### Finding the share of Cu replaced by Fe that gives PdCu3N (Pm-3m) the right density

Calculations with PBE in VASP 6.6.1 are used to track down the share of Cu replaced by Fe at which the density of PdCu3N (Pm-3m) comes to 8.38 g/cm³, allowing a margin of 0.02 g/cm³. Because runs can only be performed at 0, 33.3, 66.7, 83.3 and 100 %, the question comes down to choosing among these settings.

The first run, at 100 %, gives 8.32 g/cm³.

Since the opening run was already at an extreme setting and fell short, the search could only move in one direction from there. It turned next to 83.3 %, which yields 8.38 g/cm³. With that, the target of 8.38 g/cm³ is met within the tolerance, and two runs turned out to be enough.